**Search over pressure for a target minimum direct gap in Al3In2As3P2 (R3m)**

For Al3In2As3P2 (R3m) we set out to find the pressure at which its minimum direct gap reaches 1.45 eV, within 0.03 eV, by calculation with r2SCAN in the unnamed plane-wave code. The set of settings we were able to run comprises 0, 2, 4 and 8 GPa and nothing else.

A first run at 0 GPa yielded 1.37 eV. Since the first result was too low and had come from a setting at the edge of the range, every remaining candidate lay on a single side of it. The search moved to 2 GPa, and this run gave 1.50 eV. The search ended without a setting that meets the tolerance. The target of 1.45 eV lies between the results for the neighbouring settings 0 GPa and 2 GPa, but neither comes close enough, and the nearer of the two is 2 GPa with 1.50 eV. A straight line between the two results reaches the target at about 1.2 GPa.